**Effective hole mass of ScAl2GaN4 (Cm) as a function of strain along [010] under uniaxial stress**

At which strain along [010] under uniaxial stress does the effective hole mass of ScAl2GaN4 (Cm) come to 1.17 mₑ? The answer is found by calculations with r2SCAN in VASP 6.6.1. A deviation of up to 0.02 mₑ is accepted. Calculations are restricted to the settings -4.5, -3, -1.5 and 0 %.

The starting setting is 0 %. The calculated value there is 2.32 mₑ. An extreme setting was used first. Its result is too high. This leaves the settings on one side only. The workflow selects -1.5 % from them and obtains 1.27 mₑ. The direction was right, but the step was too small. A run at -3 %, further along, follows. The result is 1.16 mₑ. This value lies within the tolerance. The search is complete after three runs. From the runs, the setting for exactly 1.17 mₑ is estimated at about -2.86 % by interpolation.